Among 10 crystals of space group I4/mcm, we look for one that reaches a formation energy of −0.73 eV/atom, within 0.10 eV/atom, calculating each candidate with PBE in CP2K 2026.2. Earlier calculations provide the following values of the volume per atom for the candidates.

| candidate | volume per atom (Å³) |
|---|---|
| InTlTe2 | 34.841 |
| SrZrO3 | 14.367 |
| CaIrO3 | 11.978 |
| CaOsO3 | 11.924 |
| AlBiO3 | 11.149 |
| MgTiO3 | 10.674 |
| AlTlH4 | 12.111 |
| NaInTe2 | 32.846 |
| RbInTe2 | 38.622 |
| In2Cu | 20.603 |

Among crystals of space group I4/mcm, a larger volume per atom mostly goes with a higher formation energy, as earlier results show. The search uses this to choose its candidates.

For SrZrO3, the first candidate, the calculated formation energy is −3.29 eV/atom. The result lies below the target. We therefore turn to RbInTe2, whose volume per atom of 38.622 Å³ is larger, and obtain −0.80 eV/atom. With this result, the search has found the crystal it needs.